Which of 10 crystals of space group P4/nmm has a density of 7.2 g/cm³, within 0.2 g/cm³? The density is calculated for one candidate at a time, with PBEsol in Quantum ESPRESSO 7.5.

The table lists the mean atomic mass of all candidates, known beforehand.

| candidate | mean atomic mass (u) |
|---|---|
| AlCu | 45.3 |
| NaLaMoO5 | 42.2 |
| NaZnP | 39.8 |
| Na2GaH4ClO4 | 18.3 |
| Na2AlH4ClO4 | 14.7 |
| YOF | 41.3 |
| ZrVN | 52.1 |
| InAgSe2 | 95.2 |
| Na2BH4ClO4 | 13.4 |
| MoSiAs | 66.3 |

For crystals of space group P4/nmm, earlier results link mean atomic mass and density. A higher mean atomic mass mostly means a higher density. The next candidate is chosen on that basis. The search starts with Na2BH4ClO4, which gives 2.1 g/cm³. The result is below the target. InAgSe2 has a higher mean atomic mass (95.2 u) and is tried next. It gives 7.2 g/cm³. The target was 7.2 g/cm³. This crystal meets it. No further candidates are needed.